# Matching the pressure of Hf (bcc) to a target value through the volume per atom

The aim is a pressure of -7.7 GPa for Hf (bcc), within 0.5 GPa. The volume per atom required is searched for with HSE06 in VASP 6.6.1. Calculations are available for 22.113, 22.587, 23.993 and 24.464 Å³ only.

A first run at 23.993 Å³ gives -5.9 GPa. It is known that a smaller volume means a higher pressure. As the current value is too high, 24.464 Å³ is run next and gives -7.7 GPa. This result lies within the tolerance, so no further runs are made.